The strain along [0001] under uniaxial stress that gives CaTiMoO6 (P312) a chosen volume per atom

This search looks for the strain along [0001] under uniaxial stress that brings the volume per atom of CaTiMoO6 (P312) to 13.138 Å³. A deviation of up to 0.020 Å³ is accepted. All runs use PBE in CP2K. Runs were possible only at the settings -2, -1, 0, +1 and +2 %.

We begin at 0 %. The result is 13.039 Å³. The value obtained so far is too low. Since stretching a crystal usually gives it more volume, the search moves to +2 %. This run gives 13.222 Å³. Fitting a straight line to the last two runs points to about +1.1 %. We take +1 % as the nearest option. The result is 13.130 Å³. This value meets the target of 13.138 Å³ within the tolerance. The search is complete.

Each run mentioned so far appears in the table below. Rows follow the order in which the runs were made.

| strain (%) | volume per atom (Å³) |
|---|---|
| 0 | 13.039 |
| 2 | 13.222 |
| 1 | 13.130 |